This entry looks for the strain along [001] under uniaxial stress at which Al2GaInSb4 (Cm) has a volume per atom of 31.558 Å³, within 0.020 Å³. The runs use PET-OMat-S in UPET. No setting other than -1, -0.5, 0, +0.5 and +1 % is open for a run.

The search starts at 0 %. The result there is 31.640 Å³. The last result was too high. The choice of the next setting follows from the fact that stretching a crystal usually gives it more volume. That setting is -1 %. It yields 31.477 Å³. The next setting comes from a straight line through the last two runs, which gives about -0.50 %. The nearest available choice is -0.5 %. The run there gives 31.553 Å³. This is within the tolerance of the target. The search ends.